Crystals that contain tin: search by maximum zone-centre phonon frequency without LO shift

Target: a maximum zone-centre phonon frequency without LO shift of 346.52 cm⁻¹ ± 20.00 cm⁻¹, among 10 crystals that contain tin. Each maximum zone-centre phonon frequency without LO shift is calculated individually with MACE-MPA-0+D3(BJ) in MACE.

The candidates and their known mean atomic masses are listed here.

| candidate | mean atomic mass (u) |
|---|---|
| SiSn3S8 (C2/m) | 53.4 |
| ZrSnPb2O6 (Amm2) | 72.0 |
| Si4SnC5 (I-4m2) | 29.1 |
| Sc2CdSnO6 (P-3m1) | 41.7 |
| Al2SnPbO6 (Imm2) | 47.6 |
| Li8SnO6 (P6_3cm) | 18.0 |
| Si2GeSnO8 (P3m1) | 31.3 |
| Sn5Se2S8 (P3m1) | 67.2 |
| SiSn4Se10 (P-3m1) | 86.2 |
| SrSn2PbO6 (Pmm2) | 62.8 |

In earlier results for crystals that contain tin, the maximum zone-centre phonon frequency without LO shift is mostly lower where the mean atomic mass is higher. The search relies on this within these crystals.

We start with Al2SnPbO6. Its maximum zone-centre phonon frequency without LO shift comes out as 746.56 cm⁻¹. The result is above the target. We move to a higher mean atomic mass and try SiSn4Se10 (86.2 u), which gives 337.03 cm⁻¹. This crystal meets the target of 346.52 cm⁻¹ within tolerance, so the search stops.